So for GaP (wurtzite), we're looking for the biaxial strain in the (11-20) plane where the minimum direct gap comes out at 1.19 eV, within 0.02 eV. The runs are LDA, done in Elk. One thing to know: the crystal structures came from an earlier relaxation with PBEsol. We can't pick any setting we like. We can run at 0, +1.5, +3 and +4.5 %, and only there.

We start at +3 %. That gives 1.03 eV.
That's too low. One run doesn't tell us which way to go. So we try +1.5 % next. It gives 1.18 eV.
That is within the tolerance. We stop here.